Among 11 crystals that contain arsenic, we search for a density of 5.6 g/cm³, with a tolerance of 0.1 g/cm³. The density is calculated for one candidate after another, with PET-MAD-S 1.6+D3(BJ) in UPET 0.3.1. The table below gives the known mean atomic mass of every candidate.

| candidate | mean atomic mass (u) |
|---|---|
| CdSiAs2 (I-42d) | 73 |
| GaAs (wurtzite) | 72 |
| Al2GaIn2As5 (Pm) | 73 |
| AlIn2As3 (Imm2) | 80 |
| Al5As3P2 (I-4m2) | 42 |
| Ga3As2P (Pmn2_1) | 65 |
| Ga3SbAsP (Cm) | 73 |
| GaIn6As7 (R3m) | 92 |
| Ga2In2Sb3As (Cm) | 101 |
| TiAsCl (P3m1) | 53 |
| Ga2AsP (Cmm2) | 61 |

For crystals that contain arsenic, earlier results show that the mean atomic mass and the density mostly rise together. So a higher mean atomic mass points to a higher density. I chose candidates with this in mind.

1. We start with Ga3SbAsP. The result is 5.2 g/cm³.
2. This is too low. So we pick a crystal with a higher mean atomic mass: GaIn6As7, with 92 u. It gives 5.6 g/cm³.

That matches the target of 5.6 g/cm³ within the tolerance. The search ends with this crystal.